## Finding the biaxial strain in the (001) plane that gives Pt2Te2SeS (Pm) a chosen strain normal to the plane

For Pt2Te2SeS (Pm), the question is which biaxial strain in the (001) plane brings the strain normal to the plane to -1.4 % within 0.1 %. Calculations with r2SCAN+rVV10 in VASP were used to find out. It should be said that runs could only be carried out at -2, -1, +1 and +2 %, and no intermediate settings were considered.

The first run, at +1 %, gives -0.7 %. It is known that a crystal that is stretched in a plane usually gets thinner across it. As the result up to this point was too high, this pointed towards +2 %, which gave -1.3 %. This lies close enough to the target of -1.4 %, and the search was therefore stopped after two runs.